Among 10 crystals of space group Pm that contain nitrogen, the target is a band gap of 2.574 eV to within 0.100 eV. Calculations use r2SCAN in VASP and treat one candidate at a time.

Earlier calculations already provide the mean nearest-neighbour distance for each candidate. These values are:

```
candidate	mean nearest-neighbour distance (Å)
YScInN3	2.32
Sc2ZnSnN4	2.06
YScAl4N6	1.97
Sc2Al3B3N8	1.72
YScAlN3	2.14
Nb3WC2N2	2.20
Sc3In2As3N8	1.97
TaW5N6	2.18
GaAlN2	1.90
YScGaN3	2.17
```

Earlier results for crystals of space group Pm that contain nitrogen show that those with a larger mean nearest-neighbour distance mostly have a smaller band gap. This guides the choice of candidates.

For TaW5N6, the first candidate, the band gap comes out at 0.000 eV. To bring the value up, Sc2Al3B3N8 is chosen for its smaller mean nearest-neighbour distance of 1.72 Å. It yields 2.540 eV. This crystal fits the requirement within the tolerance, which completes the search after two runs.